Which biaxial strain in its plane gives As2Te3 (single layer) the wanted electron affinity

Target: an electron affinity of 4.636 eV ± 0.030 eV for As2Te3 (single layer), by adjusting the biaxial strain in its plane. Calculations: WC, GPAW 26.7.0. All calculations start from structures relaxed with r2SCAN. Only the settings 0, +1.2, +2.4 and +4.8 % are available for runs.

The first run, at 0 %, gives 4.085 eV.

Since the first run already sat at the end of the range and fell short of the target, only settings on one side are left. Next is +2.4 %: 4.386 eV.

The last two runs, joined by a straight line, point to about +4.4 %. The closest setting we can use is +4.8 %, giving 4.642 eV.

With this result inside the tolerance, the search is complete.